We look for the pressure that gives ScAl3 (Cu3Au type) a density of 3.69 g/cm³, within 0.04 g/cm³, using PBEsol calculations in the unnamed code. The available runs cover -2, -1, 0, 0.9, 2.1, 4.5, 9, 15, 22.5 and 30 GPa and nothing in between.

At 0 GPa, the first calculation yields 3.10 g/cm³.
The value so far is too low. Since pressure raises the density, the next setting to try is 9 GPa, which gives 3.36 g/cm³.
A linear estimate from the last two results points to about 20.42 GPa. We run the nearest available setting, 22.5 GPa, and get 3.68 g/cm³.
This result falls inside the tolerance, and the search stops here.